Search among crystals of space group I-4 for a given mean nearest-neighbour distance

Candidates are drawn from 10 crystals of space group I-4, and for each in turn the mean nearest-neighbour distance is calculated with PBE in VASP 6.6.1. The aim is a value of 2.62 Å, within 0.03 Å.

For all candidates the mean atomic mass is available in advance:

| candidate | mean atomic mass (u) |
|---|---|
| Si5PbN8 | 33 |
| ZnSO4 | 27 |
| LiMnAsO4 | 29 |
| ZnIn2S4 | 60 |
| MgCu2PbTe4 | 109 |
| Ga5Sb4As | 91 |
| LiIn2CuSe4 | 77 |
| Al5AsN4 | 27 |
| YScTa2O8 | 52 |
| BaSrZrSnO6 | 53 |

Within crystals of space group I-4, earlier work shows that a larger mean nearest-neighbour distance is mostly found together with a higher mean atomic mass, and candidates are chosen accordingly. YScTa2O8 is taken first. Its mean nearest-neighbour distance is 1.96 Å. With the result below the target, MgCu2PbTe4 follows, having a mean atomic mass of 109 u, which is higher. Its result is 2.67 Å. The result exceeds the target. The next candidate is therefore Ga5Sb4As, whose mean atomic mass is lower at 91 u, and it yields 2.60 Å. This crystal meets the target within the tolerance and is the one sought, found after three runs.